Using r2SCAN+D3(BJ) in the unnamed plane-wave code, we calculate the minimum direct gap of 13 crystals of three elements one by one until a value of 1.454 eV, within 0.080 eV, is found. For every candidate we already know the mean atomic mass, as given in the following table.

| candidate | structure | mean atomic mass (u) |
|---|---|---|
| BaTiO3 | P4mm | 46.6 |
| KNbO3 | P4mm | 36.0 |
| Zn6Se5S | R3 | 68.3 |
| LiCuS | half-Heusler | 34.2 |
| MoTeS | P6_3mc | 85.2 |
| In7As6P | R3 | 91.7 |
| Al2TeSe | R3m | 65.1 |
| TeCO | R3m | 51.9 |
| MgH6C2 | P2_1/c | 6.0 |
| ZrHfS4 | P-3m1 | 66.3 |
| Al3Ga5Se8 | P3m1 | 66.3 |
| BeSnP2 | I-42d | 47.4 |
| ZrTiO4 | I-4m2 | 33.8 |

Among crystals of three elements, a higher mean atomic mass mostly goes with a smaller minimum direct gap, as earlier results show. This tells us which candidates to try first.

1. Our first calculation is for Al2TeSe, and the result is 1.848 eV.
2. Too high. Following the rule of thumb, we move to a higher mean atomic mass and calculate Zn6Se5S (68.3 u), which gives 2.089 eV.
3. Contrary to the rule of thumb, Zn6Se5S takes us further from the target. The mean atomic mass evidently does not decide the matter alone, and we continue. We are above the target, so a crystal with a higher mean atomic mass comes next. For MoTeS, with 85.2 u, the value is 1.468 eV.

This is close enough to the target of 1.454 eV, so this is the crystal we set out to find.